# Finding the strain along [100] under uniaxial stress that gives WMoO6 (Cmm2) the right volume per atom

The aim here is to find the strain along [100] under uniaxial stress at which the volume per atom of WMoO6 (Cmm2) reaches 14.46 Å³, within 0.01 Å³. Calculations with PBE in VASP provide the answer. Because runs can only be performed at -1, 0, +1 and +2 %, the question comes down to choosing among these settings.

The first run, at 0 %, gives 14.42 Å³. So far the result is too low. Physics offers a guide here: stretching a crystal usually gives it more volume. Following that hint, the next run uses +2 % and yields 14.50 Å³.

A linear estimate from the last two runs points to roughly +1.0 %, so the next run uses the nearest available setting, +1 %, and yields 14.46 Å³. The result sits close enough to the target to count as a hit, and the search finishes after three runs.

Taken together, the calculations described so far appear in the following table in the order in which they were run.

| strain (%) | volume per atom (Å³) |
|---|---|
| 0 | 14.42 |
| 2 | 14.50 |
| 1 | 14.46 |